# Selecting from crystals with the spinel structure by minimum direct gap

The question is this. Which of 12 crystals with the spinel structure has a minimum direct gap of 6.366 eV, within 0.060 eV? The minimum direct gap is calculated for one candidate at a time, with HSE06 in VASP. Each structure had first been relaxed with a different method, PBEsol. The mean atomic mass requires no new calculation. The table shows it for every candidate.

```
candidate,mean atomic mass (u)
ZnIn2S4,60.47
MgSc2Se4,61.44
Y2MgS4,47.19
Sc2CdS4,47.22
Al2CdS4,42.09
Sc2ZnS4,40.50
In2CdS4,67.18
ZnAl2S4,35.37
Mg2TiO4,22.92
MgSc2S4,34.64
ZnGa2S4,47.58
MgAl2S4,29.50
```

Earlier results for crystals with the spinel structure show a pattern. Those with a higher mean atomic mass mostly have a smaller minimum direct gap. This guides the choice of candidates.

1. The starting candidate is MgAl2S4. The value obtained is 3.546 eV.
2. The result lies below the target. We therefore turn to a crystal with a lower mean atomic mass: Mg2TiO4, at 22.92 u. Its value is 6.335 eV.

The result matches the target of 6.366 eV. This crystal is the one sought.